The volume per atom of Ga3In2As5 (R3m) should come to 25.24 Å³, within 0.06 Å³. The question is which biaxial strain in the (0001) plane achieves this, and PBEsol calculations in VASP 6.6.1 settle it. Runs were possible at a fixed set of values, namely 0, +1, +2 and +3 %.

We start at +2 %. The result is 25.63 Å³.

So far the value is too high. Physics tells us that stretching a crystal usually gives it more volume. That points the search toward +1 %. The run there gives 25.26 Å³. That is within the tolerance, so the search ends here.